For Cd5Te4Se (R3m), we look for the biaxial strain in the (0001) plane at which the density equals 5.905 g/cm³ within 0.010 g/cm³. Each run uses PBEsol in VASP 6.6.1. The setting must come from the list -1.6, -0.8, 0, +0.8 and +1.6 %, as these are the only values at which a run is possible.

The search opens with a run at 0 %. It yields 5.798 g/cm³.

So far the value is too low. Given that stretching a crystal usually lowers its density, the search turns to -1.6 %, where the calculation yields 5.906 g/cm³. The value falls within the tolerance, which concludes the search.